### A search among crystals that contain silver for a given maximum atomic spin moment

We calculate the maximum atomic spin moment of 12 crystals that contain silver one after the other with PBEsol in VASP 6.6.1, until a value lies within 0.20 μB of 1.60 μB. Earlier calculations give the volume per atom of each candidate, listed below.

<table>
<tr><th>candidate</th><th>structure</th><th>volume per atom (Å³)</th></tr>
<tr><td>Co5Ni4Ag</td><td>P3m1</td><td>11.08</td></tr>
<tr><td>CoCu2Ag</td><td>R3m</td><td>12.61</td></tr>
<tr><td>Ni3Ag</td><td>Cmmm</td><td>11.97</td></tr>
<tr><td>Mn2CuAgSb2</td><td>P-4m2</td><td>17.59</td></tr>
<tr><td>Cs2FeAgCl6</td><td>P4/mmm</td><td>26.03</td></tr>
<tr><td>TiAlAg6</td><td>Pmm2</td><td>16.25</td></tr>
<tr><td>TbGaAg2</td><td>Heusler</td><td>19.13</td></tr>
<tr><td>SrEuAg2As2</td><td>P-3m1</td><td>23.25</td></tr>
<tr><td>TiCrAgS4</td><td>Imma</td><td>18.39</td></tr>
<tr><td>Sr2CoAg</td><td>P4/mmm</td><td>25.28</td></tr>
<tr><td>Li3Ni3AgO8</td><td>R-3m</td><td>9.31</td></tr>
<tr><td>LaCoAgGe2</td><td>I-4m2</td><td>18.50</td></tr>
</table>

Among crystals that contain silver, a larger volume per atom has mostly gone with a larger maximum atomic spin moment in earlier results, and the search uses this as a guide.

Candidate 1, TbGaAg2, yields 5.76 μB. The result exceeds the target. Moving to a smaller volume per atom, we take Li3Ni3AgO8 (9.31 Å³), which gives 0.58 μB. Joining the last two results by a straight line gives a volume per atom of roughly 11.24 Å³. Among those left, Co5Ni4Ag is nearest at 11.08 Å³. It yields 1.70 μB. This is the crystal the search was looking for.